Screening antimony-doped crystals by substitution energy

Target: a substitution energy of 8.794 eV, within 0.200 eV. Candidates: 15 antimony-doped crystals. Each is calculated in turn with PBEsol in VASP. From earlier calculations, the change in volume per atom is known for every candidate:

| candidate | crystal structure | defect | change in volume (%) |
|---|---|---|---|
| Si7Ge | P3m1 | Sb-doped, cell of 32 atoms | 1.3 |
| Cd5HgTe3S3 | P3m1 | Sb-doped, cell of 36 atoms | -0.2 |
| CdGeO3 | R-3c | Sb-doped, cell of 40 atoms | 3.5 |
| Te5Se4 | P1 | Sb-doped, cell of 36 atoms | 0.3 |
| Mg2ZnCdTe4 | P3m1 | Sb-doped, cell of 32 atoms | 1.7 |
| ZnCd2HgTe4 | P3m1 | Sb-doped, cell of 32 atoms | -0.4 |
| MgPb2 | P-6m2 | Sb-doped, cell of 24 atoms | -0.5 |
| HgCdTe2 | P-4m2 | Sb-doped, cell of 32 atoms | -0.4 |
| Cu3AsSe4 | I-42m | Sb-doped, cell of 32 atoms | 1.4 |
| KMgF3 | cubic perovskite | Sb-doped, cell of 40 atoms | 8.1 |
| Si4GeC3 | Amm2 | Sb-doped, cell of 32 atoms | 1.1 |
| Ga5BAs6 | Pmm2 | Sb-doped, cell of 24 atoms | 2.1 |
| MnSe | R-3m | Sb-doped, cell of 28 atoms | 0.5 |
| LaS2 | P2_1/c | Sb-doped, cell of 24 atoms | 2.8 |
| Si3Sn | P-4m2 | Sb-doped, cell of 32 atoms | -0.3 |

Earlier results for antimony-doped crystals show that those with a larger change in volume per atom mostly have a higher substitution energy. This guides the choice of candidate.

For Sb-doped ZnCd2HgTe4, the first candidate, the substitution energy comes out as 0.917 eV.

Since the value is too low, Sb-doped KMgF3 is tried next for its larger change in volume per atom of 8.1 %. It gives 8.805 eV.

Sb-doped KMgF3 meets the target with 8.805 eV, after two runs.